The biaxial strain in the (10-10) plane required for a set band gap in KIO3 (R3m)

Exercise: at which biaxial strain in the (10-10) plane does the band gap of KIO3 (R3m) reach 2.24 eV, within 0.01 eV? We answer this with rev-vdW-DF2 calculations in VASP 6.6.1. Consider only -0.8, 0, +0.8 and +1.6 %, since runs at any other setting are not possible here.

The run at -0.8 % returns 2.13 eV. The first value is too low, and it was obtained at an end of the range. Only one direction is left. Setting 0 % gives 2.17 eV. A linear estimate based on the last two runs gives about +1.40 %. At +1.6 %, the nearest available setting, the result is 2.24 eV. The tolerance is satisfied, and the search is complete.

The following table lists each run in turn, from first to last.

| strain (%) | band gap (eV) |
|---|---|
| -0.8 | 2.13 |
| 0 | 2.17 |
| 1.6 | 2.24 |